Target: a mean nearest-neighbour distance of 2.296 Å for YSc2In2N5 (R-3m), with a tolerance of 0.002 Å. The setting to vary is the biaxial strain in the (0001) plane, and the calculations use PET-OMAD-S in UPET 0.3.1. We can only run the calculations at -0.8, 0, +0.8 and +1.6 %.

First setting: 0 %. Result: 2.292 Å. Because stretching a crystal usually moves its atoms apart and the current value is too low, the next setting to try is +1.6 %. This yields 2.310 Å.

With 0 % and +1.6 % on either side of the target, we try +0.8 % in between and get 2.301 Å. Between the neighbouring settings 0 % and +0.8 % lies the target of 2.296 Å, and neither result is within the tolerance. The nearest is 0 %, at 2.292 Å. Linear interpolation between the two results places the target at roughly +0.36 %.